Goal: the biaxial strain in the (001) plane at which the density of Sr2MgWO6 (I4/m) reaches 6.024 g/cm³, within 0.010 g/cm³. Calculations with PET-OMat-S in UPET answer this. At present, runs can be done only at -1, 0, +1 and +2 %.

Run 1 at 0 % gives 6.176 g/cm³. So far the result is too high, and stretching a crystal usually lowers its density. The search therefore moves to +1 %, giving 6.100 g/cm³. The last two runs, joined by a straight line, point to about +2.0 %. The nearest setting available is +2 %, which gives 6.022 g/cm³. This is close enough to the target, and the search ends after three runs.

The table lists every run above in the order it was made.

```
strain (%)  density (g/cm³)
0                     6.176
1                     6.100
2                     6.022
```